## Screening crystals that contain ruthenium for a given density

The aim is to find, among 10 crystals that contain ruthenium, one with a density of 11.14 g/cm³ to within 0.30 g/cm³. Each candidate is calculated in turn with PBEsol in Quantum ESPRESSO.

The mean atomic masses of the candidates, known in advance, are:

```
candidate            mean atomic mass (u)
CoRu2 (Fmmm)                           87
Ru3Mo (Imm2)                          100
BaRu3Pb2O9 (P4/mmm)                    67
NbRu4MoC6 (P-6m2)                      55
Ba2ZrRuO6 (P4/mmm)                     56
Al6CoNiRu (P3m1)                       42
AgPtRu2 (P3m1)                        126
IrRuSiGe (Pmn2_1)                      99
ZrRuPb2O6 (P4/mmm)                     70
TiRuO4 (P-42_1m)                       35
```

Earlier results for crystals that contain ruthenium show that those with a higher mean atomic mass mostly have a higher density. This guides the choice of candidates.

We begin with BaRu3Pb2O9, which gives 8.98 g/cm³. The result falls short of the target. We move to a higher mean atomic mass and take CoRu2 (87 u), which yields 11.21 g/cm³. This crystal falls within the tolerance and is therefore the match. The search took two runs.